The aim here is to find the biaxial strain in the (0001) plane at which WN (P6_3/mmc) attains a mean nearest-neighbour distance of 2.1526 Å, to within 0.0020 Å. The mean nearest-neighbour distance is computed with r2SCAN in VASP 6.6.1. No settings other than -3, -1.5, 0, +1.5 and +3 % were considered in the runs.

The first run, at 0 %, gives 2.1639 Å. The current value is too high, and the physics offers a clear guide here: stretching a crystal usually moves its atoms apart. Following this, the search turns to -3 %, where the value is 2.1447 Å. From a linear estimate based on the last two runs, the target should lie near -1.8 %. A run at the nearest available setting, -1.5 %, gives 2.1539 Å. That result is close enough to the target, so no further runs are needed. In total the search took three runs.

All runs mentioned in this section appear in the table below, listed chronologically.

```
strain (%)  mean nearest-neighbour distance (Å)
0                                        2.1639
-3                                       2.1447
-1.5                                     2.1539
```